For WS2 (P6_3/mmc), the strain along [1-100] under uniaxial stress is varied until the minimum direct gap comes to 2.19 eV, within 0.01 eV. The calculations use HSE06+D3(BJ) in VASP 6.6.1. Geometries were taken from a prior relaxation with r2SCAN+D3(BJ). The available settings are -1, 0, +1 and +2 %, and runs at any other setting are not possible.

Run 1, at 0 %: 2.25 eV. Since one run cannot show the direction, and the value is above the target, the next run is at +1 %. It yields 2.19 eV. That meets the target of 2.19 eV. Search complete.